# Searching films with (100) faces for a chosen electron affinity

The question is which of 11 films with (100) faces reaches an electron affinity of 4.469 eV, to within 0.080 eV. Each candidate is calculated separately with LDA, using CP2K 2026.2. The crystal structures were relaxed beforehand with a different method, r2SCAN.

From earlier calculations, the band gap of every candidate is already known:

```json
[
  {"candidate": "CsCSN(100)", "crystal structure": "Pnma", "film": "12.3 Å", "band gap (eV)": 3.908},
  {"candidate": "In5Sb3P2(100)", "crystal structure": "Imm2", "film": "8.9 Å", "band gap (eV)": 0.893},
  {"candidate": "GaAlAs2(100)", "crystal structure": "Pmn2_1", "film": "6.1 Å", "band gap (eV)": 0.378},
  {"candidate": "AlGa4Sb5(100)", "crystal structure": "Imm2", "film": "4.4 Å", "band gap (eV)": 1.021},
  {"candidate": "SiGe2(100)", "crystal structure": "Imma", "film": "4.0 Å, H-capped", "band gap (eV)": 2.133},
  {"candidate": "ZnCdHgTe3(100)", "crystal structure": "Imm2", "film": "6.7 Å", "band gap (eV)": 1.208},
  {"candidate": "Ga5As2P3(100)", "crystal structure": "C2", "film": "17.5 Å", "band gap (eV)": 1.004},
  {"candidate": "SiSn(100)", "crystal structure": "Imm2", "film": "4.2 Å, H-capped", "band gap (eV)": 1.845},
  {"candidate": "In3As2P(100)", "crystal structure": "Imm2", "film": "8.5 Å", "band gap (eV)": 0.899},
  {"candidate": "MnSeO3(100)", "crystal structure": "Pnma", "film": "12.0 Å", "band gap (eV)": 0.926},
  {"candidate": "AlInAs2(100)", "crystal structure": "Pmn2_1", "film": "8.3 Å", "band gap (eV)": 1.250}
]
```

For films with (100) faces, earlier results give a useful rule: when the band gap is larger, the electron affinity is mostly smaller. The choice below follows this rule. Starting with Ga5As2P3(100), we obtain 3.834 eV. Too low. Following the rule of thumb, we pick GaAlAs2(100), with a smaller band gap of 0.378 eV. The result is 4.928 eV. Linear estimate from the last two results: band gap about 0.641 eV. The nearest remaining candidate, In5Sb3P2(100) at 0.893 eV, gives 4.072 eV. The search stops after three runs without a result. According to the results so far and the guiding rule, the band gap of the wanted crystal should lie between 0.378 eV and 0.893 eV. No candidate left untried lies within this interval. The closest value came from In5Sb3P2(100): 4.072 eV.